## Share of Mg replaced by In required for a target lattice parameter c in MgZnPt (Imma)

The question was at which share of Mg replaced by In the lattice parameter c of MgZnPt (Imma) reached 7.251 Å, within 0.010 Å. It was answered with PBEsol calculations in VASP 6.6.1. Runs were available for 0, 25, 50, 75 and 100 %, and only for these.

The run at 0 % came first and yielded 7.047 Å.

The value from the first run was too low. That run had used an extreme setting, so all remaining settings lay on one side of it, and 50 % came next, giving 7.165 Å.

Taking a straight line through the previous two runs, the target lay at about 86 %. 75 % was the nearest setting available and gave 7.209 Å.

A linear estimate from the last two runs put the target at about 99 %. The run was made at 100 %, the closest setting available, and gave 7.248 Å.

The search ended here, since the result was within the tolerance.